Matching a wanted electron affinity among sheets that contain tellurium

Among 9 sheets that contain tellurium, I looked for an electron affinity of 3.348 eV to within 0.040 eV, calculating one candidate at a time with HSE06@PBE in GPAW 26.7.0. The atomic positions and cells had been relaxed with r2SCAN before I ran these calculations. The table below lists the band gap for every candidate, taken from earlier calculations.

| candidate | band gap (eV) |
|---|---|
| Bi2Sb2Te3Se3 | 0.778 |
| ZrTe2I2 | 1.853 |
| Al6TeSe5 | 2.685 |
| GeBiSbTe4 | 1.207 |
| W2MoTe4Se2 | 1.552 |
| W2MoTe2Se2S2 | 1.842 |
| YTe2I2 | 1.673 |
| GaIn5Te6 | 1.978 |
| WTe2 | 1.412 |

To pick the next candidate, I leaned on a pattern seen in earlier results for sheets that contain tellurium: where the band gap is larger, the electron affinity is mostly smaller.

First up is WTe2, with an electron affinity of 3.398 eV. That is too high, so next comes a crystal with a larger band gap: W2MoTe4Se2, with 1.552 eV. It gives 3.384 eV. With this, the search is over: this crystal is the one I was after.